To find the share of Te replaced by Se for which the lattice parameter a of TaCu3Te4 (P-43m) is 5.8997 Å (within 0.0100 Å), I ran a series of PBEsol calculations in CP2K. Only 0, 25, 75 and 100 % can be used as settings.

At 100 %, the first calculation yields 5.6191 Å. The value from the first run, taken at an end of the range, was too low. The settings left to try all lie on the same side of it. Of these, 75 % is next, with a result of 5.6922 Å. A straight line through the last two runs reaches the target at about 4 %. The nearest available setting is 0 %, which gives 5.9026 Å. This falls within the tolerance, which ends the search after three runs.